The aim is to identify, among 12 crystals of space group P4/mmm, one whose elastic constant C13 equals 74 GPa within 7 GPa. Each candidate is calculated separately in VASP using LDA.

For each candidate, the volume per atom is available from earlier work and appears in the table below.

```
candidate  volume per atom (Å³)
K2TaNbSe6                  25.2
K2TaNbO6                   12.4
Ca2ZrPbO6                  13.9
K2TaNbS6                   21.8
ScTiN2                      9.9
TaAlPb2O6                  11.9
Ba2ZrPbO6                  14.8
ZnHg                       18.0
ZrHfN2                     11.4
TiTaCo6                    11.0
Fe3Co2Ni                   10.6
ScGaN2                     10.2
```

Previous results for crystals of space group P4/mmm suggest that the elastic constant C13 is mostly lower when the volume per atom is larger, and the candidates are chosen accordingly. TiTaCo6 is taken as the starting candidate, and its elastic constant C13 is found to be 215 GPa. Too high, so K2TaNbS6 is tried next, with a larger volume per atom of 21.8 Å³. Its result is 43 GPa. This lies below the target. With its smaller volume per atom of 18.0 Å³, ZnHg is calculated next and gives 68 GPa. With this result inside the tolerance, the crystal sought has been found after three runs.